The aim here is to find the biaxial strain in the (0001) plane at which Sb (R-3m) has a product of resistivity and mean free path of 83.09 ×10⁻¹⁶ Ω m², within 0.90 ×10⁻¹⁶ Ω m². The calculations use r2SCAN in the unnamed plane-wave code. For the structures, we relied on a prior relaxation with PBEsol. Runs exist for -1, 0, +1 and +2 % and for no other settings.

Starting at 0 %, we get 79.07 ×10⁻¹⁶ Ω m². The target is higher than that, but one point isn't enough to know which way to go. A run at +1 % gives 75.14 ×10⁻¹⁶ Ω m². A straight line through the last two runs reaches the target at about -1.0 %. The nearest available setting is -1 %, which gives 83.14 ×10⁻¹⁶ Ω m². This is close enough to the target of 83.09 ×10⁻¹⁶ Ω m², and the search ends after three runs.